**How to tune the minimum direct gap of Mo2Se3S (P-3m1) through the biaxial strain in the (0001) plane**

Here we search for the biaxial strain in the (0001) plane that gives Mo2Se3S (P-3m1) a minimum direct gap of 1.512 eV, to within 0.020 eV. The calculations are done with PBE+D3(BJ), using GPAW 26.7.0. We cannot choose any setting we like here. The only ones we can run are -1.6, -0.8, 0, +0.8 and +1.6 %.

We begin at 0 %. This first run gives 1.421 eV.

This is too low. From one run alone we cannot tell which way to move, so a second run is made at -0.8 %. It gives 1.507 eV.

This is within the tolerance, so we stop. In total the search needed two runs.